## The strain along [001] under uniaxial stress required for a target transverse strain in MoSiGe (I4mm)

At which strain along [001] under uniaxial stress does MoSiGe (I4mm) attain a transverse strain of -0.19 %, to within 0.03 %? This was determined from PBEsol calculations performed with GPAW. Calculations are available only at the following settings: -1.5, -0.75, +0.75 and +1.5 %.

An initial calculation at +1.5 % yields -0.28 %. Because a crystal that is stretched in one direction usually shrinks across it, a value that is too low indicates on which side the target lies. The next run was therefore made at -0.75 % and yielded 0.14 %. From a linear estimate based on the last two runs, the target should be reached near +1.02 %. The run at +0.75 %, the nearest available setting, gives -0.14 %. Although the target of -0.19 % is bracketed by the results at the adjacent settings +0.75 % and +1.5 %, neither result lies within the tolerance. Of the two, +0.75 % comes closest, giving -0.14 %. Interpolating linearly between them places the target near +1.02 %.